At which pressure does CoNi2RuSi8 (R3m) have a mean nearest-neighbour distance of 2.294 Å, to within 0.002 Å? Calculations with PET-MAD-S 1.6 in UPET 0.3.1 are used to answer this. We can run the calculations at 0, 2, 4, 6 and 8 GPa, and at no other settings.

The search begins at 6 GPa, which gives 2.287 Å.

The value so far is too low. Because pressure usually brings the atoms closer together, the next run uses 4 GPa, which gives 2.295 Å.

This lies within the tolerance, so the search ends here.